Choosing the strain along [0001] under uniaxial stress that gives IrRu4 (P-3m1) a wanted volume per atom

We look for the strain along [0001] under uniaxial stress at which IrRu4 (P-3m1) has a volume per atom of 13.84 Å³. A deviation of up to 0.01 Å³ is accepted. The calculations use PBE in VASP. Calculations are available only at -1.5, -1, -0.5 and 0 %.

At 0 %, the first run gives 13.91 Å³.

At this point the value is too high. The relevant fact is that stretching a crystal usually gives it more volume. This points to -0.5 % as the next setting. The run gives 13.88 Å³.

A linear estimate from the last two runs puts the target near -1.17 %. The closest setting that can be used is -1 %. The run there gives 13.84 Å³.

This is within the tolerance of the target. The search stops here.

The runs described above are summarized in the next table. Their order is the order in which they were made.

```
strain (%)  volume per atom (Å³)
0                          13.91
-0.5                       13.88
-1                         13.84
```